The maximum zone-centre phonon frequency without LO shift of MgZnSe2 (R3m) should come to 296 cm⁻¹, within 1 cm⁻¹. The question is which biaxial strain in the (0001) plane achieves this, and PET-MAD-S 1.6 calculations in UPET settle it. Runs were possible at a fixed set of values, namely -0.75, 0, +0.75 and +1.5 %.

The first run, at 0 %, gives 302 cm⁻¹. The value is too high. One run cannot tell us the direction, so we try +0.75 % next. The result is 299 cm⁻¹. The last two runs define a straight line. It hits the target at roughly +1.50 %. At +1.5 %, the nearest setting, the value is 296 cm⁻¹. That is within the tolerance, so the search ends here.